For ReWO6 (Pmma), I need the strain along [100] under uniaxial stress that brings the volume per atom to 13.46 Å³, within 0.01 Å³. The runs use PBEsol in the unnamed plane-wave code. My choice is limited to 0, +1, +2 and +3 %.

First run, at 0 %: 13.42 Å³. The value so far is too low. Since stretching a crystal usually gives it more volume, I moved to +2 %, which gave 13.50 Å³. The last two points, joined by a straight line, put the target near +1.0 %. Closest available: +1 %. It gives 13.46 Å³. That meets the target of 13.46 Å³, and I end the search.